Finding a target Fermi velocity among crystals of space group P4/mmm

I am searching 10 crystals of space group P4/mmm for a Fermi velocity of 2.53 ×10⁵ m/s, within 0.20 ×10⁵ m/s, calculating one candidate at a time with LDA in CP2K.

Earlier calculations give the following volumes per atom for the candidates:

| candidate | volume per atom (Å³) |
|---|---|
| CdSnTeSe | 26.08 |
| ScTiN2 | 9.87 |
| FePbO2 | 13.08 |
| MgPbBi2 | 27.76 |
| TiVC2 | 9.06 |
| NiMo | 12.44 |
| HgSnTeSe | 26.17 |
| AlCuO2 | 9.99 |
| InAgO2 | 13.82 |
| ZnSnTeSe | 24.11 |

I go by a trend among crystals of space group P4/mmm: a larger volume per atom usually comes with a higher Fermi velocity. First run: HgSnTeSe, with a Fermi velocity of 7.22 ×10⁵ m/s. Too high. I moved to FePbO2, whose volume per atom is smaller (13.08 Å³), and got 1.77 ×10⁵ m/s. The linear estimate from the last two results is a volume per atom of about 14.91 Å³. The closest remaining candidate is InAgO2, at 13.82 Å³, which gives 2.48 ×10⁵ m/s. That matches 2.53 ×10⁵ m/s within tolerance, so I have my crystal.